## Finding the strain along [010] under uniaxial stress that sets the mean nearest-neighbour distance of ZnAs (Pbca)

Question: at which strain along [010] under uniaxial stress does the mean nearest-neighbour distance of ZnAs (Pbca) reach 2.4466 Å, within 0.0009 Å? We answer this with PBEsol calculations in VASP 6.6.1. Runs are only possible at -2.4, -1.6, -0.8 and 0 %.

The search begins at -0.8 %, with a result of 2.4441 Å.

So far the result is too low. From physics, stretching a crystal usually moves its atoms apart. The next setting is chosen on the side this points to. 0 % gives 2.4485 Å.

The target of 2.4466 Å lies between the results for -0.8 % and 0 %. These two settings are neighbours. Neither result falls within the tolerance. The nearest is 0 %, at 2.4485 Å. A linear estimate puts the matching setting at about -0.35 %.